### Finding the biaxial strain in the (001) plane that gives TiSi2C3 (I-4m2) a target band gap

The question is which biaxial strain in the (001) plane brings the band gap of TiSi2C3 (I-4m2) to 1.829 eV within 0.007 eV. I calculate this with GLLB-SC in GPAW. Before these calculations, the structures were relaxed with PBEsol. I could only run the calculations at 0, +1, +2 and +3 %.

Starting at 0 %, I get 1.720 eV. The first run uses the setting at one end of the range and gives a value that is too low. Only settings on one side remain, so +2 % comes next. It gives 1.809 eV. The direction was right, the step too small. At +3 %, further on, I get 1.846 eV. I could not find a setting within the tolerance. +2 % and +3 % are adjacent settings whose results bracket 1.829 eV, yet both miss it. +3 % comes closest, at 1.846 eV. Interpolating linearly between them puts the target at about +2.5 %.